**Finding the biaxial strain in the (11-20) plane that gives CrW4 (R-3m) the density we want**

The question was at which biaxial strain in the (11-20) plane the density of CrW4 (R-3m) reaches 17.724 g/cm³, within 0.030 g/cm³. I answered it with PBEsol calculations in VASP. For the setting itself, the options are limited to -3, -2, -1 and 0 %.

Starting at 0 %, the calculation gave 17.526 g/cm³. With the current value too low, and given that stretching a crystal usually lowers its density, the sensible next step was -1 %. It produced 17.726 g/cm³. The target is met at -1 %, with 17.726 g/cm³, and the search took two runs.